The question addressed here is at which biaxial strain in the (10-10) plane the in-plane stress of BaSi2 (CdI2 type) reaches -1.55 GPa, within 0.10 GPa, and it is answered by r2SCAN calculations in the unnamed plane-wave code. Calculations are available only at -1.5, -0.75, +0.75 and +1.5 %, so the answer can be given only in terms of these settings.

A first calculation at +0.75 % gives a value of 0.74 GPa.

It is established that more stretching needs more tensile stress. As the value found up to this point is too high, the search continued at -1.5 %, where the calculation gave -1.54 GPa. No further calculation is required, as this result already lies within the tolerance.